### Finding the biaxial strain in the (0001) plane that gives MgAl2SnO6 (P-3m1) the wanted density

Goal: find the biaxial strain in the (0001) plane at which MgAl2SnO6 (P-3m1) has a density of 4.481 g/cm³, give or take 0.010 g/cm³. Method: MACE-MPA-0+D3(BJ) in MACE. Calculations were possible at -3, -2, -1 and 0 %, and at no other settings.

Starting at 0 % gives 4.364 g/cm³. The value so far is too low. Since stretching a crystal usually lowers its density, the next run goes to −2 %, which gives 4.455 g/cm³. A linear estimate gives about −2.6 %. The closest available setting is −3 %, with 4.510 g/cm³. Neither −3 % nor −2 % gets within the tolerance, although the target of 4.481 g/cm³ lies between their results and the two settings are neighbours. Closest result: 4.455 g/cm³, from −2 %. By linear interpolation the target corresponds to about −2.5 %.